At what biaxial strain in the (0001) plane does TaNbAg2O6 (R3) get an in-plane stress of 2.21 GPa, within 0.50 GPa? Calculations with PBEsol in VASP answer that. Settings other than -2, -1, +1 and +2 % could not be run, so only those values are covered.

First try: −2 %, which gives −5.22 GPa.

So far the result is too low, and more stretching needs more tensile stress. That points to +1 %, and running it gave 2.30 GPa.

With that, the target is met within tolerance and no further runs are needed.

Exactly 2.21 GPa would fall at about +0.96 %, interpolated between the runs.